### Screening crystals of four elements for a target volume per atom

The aim is to find which of 10 crystals of four elements has a volume per atom of 19.03 Å³, within 0.40 Å³. The volume per atom is calculated with r2SCAN+D3(BJ) in VASP 6.6.1, one candidate at a time. The table below gives the known mean atomic mass of every candidate.

\begin{tabular}{lr}
\hline
candidate & mean atomic mass (u) \\
\hline
NbMoSe2S2 (P-6m2) & 68.49 \\
K2Hg3Si2S8 (C2) & 66.17 \\
AlIn2BiAs2 (Cm) & 102.57 \\
Al8Te4Se3S (P3m1) & 62.20 \\
SeC2S2N2 (Pnma) & 27.88 \\
GaB4As2N3 (Cm) & 30.48 \\
Zr2PtSnS8 (C2/m) & 62.73 \\
Mg3CdSe2S2 (Cmm2) & 50.92 \\
Hf2TeSeS2 (Pm) & 104.61 \\
TaV2ReS8 (P2/m) & 60.46 \\
\hline
\end{tabular}

In earlier results for crystals of four elements, candidates with a higher mean atomic mass have mostly had a larger volume per atom. This is used here to narrow the choice.

The search starts with AlIn2BiAs2. Its calculated volume per atom is 28.88 Å³. The value is above the target. The next candidate therefore has a lower mean atomic mass: Mg3CdSe2S2, at 50.92 u, gives 24.58 Å³. As the result exceeds the target, we turn to a crystal with a lower mean atomic mass, namely SeC2S2N2 (27.88 u), which yields 19.00 Å³. This crystal is therefore the one that was looked for, and the search ends here.